The strain normal to the plane of ZrHf3O8 (P-4m2) depends on the biaxial strain in the (100) plane. Target: -0.908 %, tolerance 0.200 %. Each run is an r2SCAN calculation in VASP. Results can be obtained only for -2, -1, +1 and +2 %.

First run, at +2 %: -1.532 %. The value so far is too low. Since a crystal that is stretched in a plane usually gets thinner across it, the next setting is -1 %. It gives 0.793 %.

By a straight line through the last two results, the target lies at about +1.2 %. Closest setting: +1 %. It gives -0.775 %. That meets the target of -0.908 % within the tolerance. No further runs are needed.